You vary the share of Se replaced by Te for CaSe (rock salt) until its shear modulus comes to 25.6 GPa within 0.5 GPa. The calculations run in VASP with PBEsol. You can run the calculation only at 0, 25, 50, 75 and 100 %.

You start at 0 % and obtain 34.7 GPa.

The first value is too high, and the setting behind it already lies at the edge of the range. The remaining candidates all lie on one side, and 50 % comes next. It yields 29.0 GPa.

The last two runs, joined by a straight line, suggest about 80 %. The closest available choice is 75 %, and it yields 27.0 GPa.

A straight line through the last two runs reaches the target at about 92 %. The nearest available setting is 100 %, which gives 25.4 GPa.

With this result the search is complete.